Among 9 crystals of two elements, I searched for one with a band gap of 2.674 eV, within 0.100 eV. The calculations used HISS+SOC in the unnamed plane-wave code, one candidate per run. The crystal structures had been relaxed beforehand with r2SCAN+rVV10, a different method from the one used here. This table lists the known mean atomic mass of every candidate.

```
candidate,mean atomic mass (u)
WS2 (P6_3/mmc),82.65
WTe2 (P6_3/mmc),146.35
WSe2 (P6_3/mmc),113.93
MoO3 (P2_1/m),35.99
Se2C (Pa-3),56.65
NiO2 (CdI2 type),30.23
Se2C (CdI2 type),56.65
SnTe (Pnma),123.16
PtO2 (CdI2 type),75.69
```

I went by a trend seen in earlier results for crystals of two elements. Those with a higher mean atomic mass mostly have a smaller band gap.

The first candidate is PtO2. Its band gap comes out as 3.936 eV. The value is too high. Next came WSe2, with a higher mean atomic mass of 113.93 u. That gives 1.485 eV. A straight line through the last two points suggests a mean atomic mass of about 95.38 u. So I took WS2, at 82.65 u, the closest remaining match. That gives 1.638 eV. The short answer is that the search found nothing. In total it took three runs. Based on what we computed and on the search rule, the mean atomic mass we need lies between 75.69 u and 82.65 u. I went through the candidates we had not tried yet. None of them has a mean atomic mass in that range. The best we got was 1.638 eV, for WS2.